A hunt through crystals of three elements for a given elastic constant C13

Which of 11 crystals of three elements has an elastic constant C13 of 134.8 GPa, within 5.0 GPa? We calculate the elastic constant C13 of one candidate at a time with PET-OMat-S in UPET.

Each candidate's volume per atom comes from earlier calculations and appears in the table below.

```
candidate  structure  volume per atom (Å³)
Lu2GeTe        I-42d                36.024
Al5GaN6           R3                10.816
GaCu6Sn        P-6m2                13.529
Co5Ni4Ag        P3m1                11.572
RbLi4La       P6/mmm                35.868
ZrVC2         P4/mmm                11.118
Mg3CdO4        P-4m2                13.346
Co5Ir5Ru2       P3m1                13.074
ZrMo2N3       P6_322                10.808
Al5Cu5Ru2         R3                13.540
NbCo2Rh       P4/mmm                13.068
```

For crystals of three elements, earlier results link the two properties in opposite directions: where the volume per atom is larger, the elastic constant C13 is mostly lower. That pattern steers the search.

For RbLi4La, the first candidate, the calculation returns 3.9 GPa.

The result falls short. The next candidate, NbCo2Rh, has a smaller volume per atom of 13.068 Å³ and yields 159.3 GPa.

To bring the value down, we try GaCu6Sn, with a volume per atom of 13.529 Å³, which is larger. It returns 85.9 GPa.

That is too low, so we pick a crystal with a smaller volume per atom: Co5Ir5Ru2, with 13.074 Å³. It gives 137.0 GPa.

With that, the search finds its crystal and ends.